Objective: a density of 3.87 g/cm³ ± 0.07 g/cm³ for BeTe (zinc blende), reached by adjusting the share of Be replaced by Mg. Method: LDA, run in VASP 6.6.1. No settings other than 0, 25, 75 and 100 % can be run.

At 75 %, the first calculation yields 4.17 g/cm³. This is too high, and the direction is not yet known. A second run at 25 % gives 4.82 g/cm³.

Fitting a straight line to the last two results puts the target near 98 %. A run at 100 %, the nearest available setting, yields 3.88 g/cm³. This is within tolerance of the target, and the search ends.